For TaNb3AsP3 (Pmm2), the aim was to find the strain along [100] under uniaxial stress at which the transverse strain reaches 0.5 %, to within 0.1 %. The calculations were made with MACE-MPA-0 in MACE 0.3.16. The calculations can only be carried out at -1.5, -0.75, +0.75 and +1.5 %, so the answer is limited to these settings.

The calculation at -0.75 %, the first of the series, gave 0.2 %.

With the result too low, I relied on the fact that a crystal that is stretched in one direction usually shrinks across it. That points towards -1.5 %, which gave 0.5 %.

As this is within the tolerance, no further runs were needed. The search took two runs in total.